For Ta2O5 (Cmmm), the aim is a mean nearest-neighbour distance of 1.955 Å, within 0.001 Å, by adjusting the biaxial strain in the (100) plane. Each run is calculated with vdW-DF-cx in SIESTA. Calculations are available only at 0, +1.2, +2.4 and +3.6 %.

Starting at 0 %, the result is 1.938 Å.

Since stretching a crystal usually moves its atoms apart and the present value is too low, +2.4 % is the natural next setting. It yields 1.954 Å. The search thus ends after two runs, the target of 1.955 Å being met within the tolerance.